# Adjusting number of layers to reach a specified ionisation energy in CuI (P4/nmm)

The aim is to find the number of layers at which CuI (P4/nmm) has an ionisation energy of 4.65 eV, within 0.01 eV. Each run is a PBE+D3(BJ) calculation in GPAW 26.7.0. No settings other than 1, 2, 3 and 5 layers can be run.

The search begins at 1 layer, which gives 4.72 eV.
Too high at the extreme setting, so the next run moves inward. At 3 layers the result is 4.62 eV.
The target is bracketed by 1 layer and 3 layers. Running at 2 layers, in between, gives 4.65 eV.
This matches the target within tolerance. Three runs in total.